## On the strain along [100] under uniaxial stress required for a given minimum direct gap of BaSrZr2O6 (Pmm2)

The question considered here is which strain along [100] under uniaxial stress gives BaSrZr2O6 (Pmm2) a minimum direct gap of 3.60 eV, to within 0.01 eV. It is answered with PBEsol calculations carried out in VASP 6.6.1. The set of settings at which calculations were possible is limited to -3, -2, -1 and 0 %.

The first calculation, at 0 %, gives 3.47 eV. A value that is too low at an extreme setting leaves only one direction open. Accordingly, -1 % was examined next, and it gave 3.51 eV. A straight line through the preceding two runs meets the target at approximately -3.3 %. Since -3 % is the nearest setting available, the calculation is made there, giving 3.60 eV. The target is thus reached within the tolerance, and the search ends here.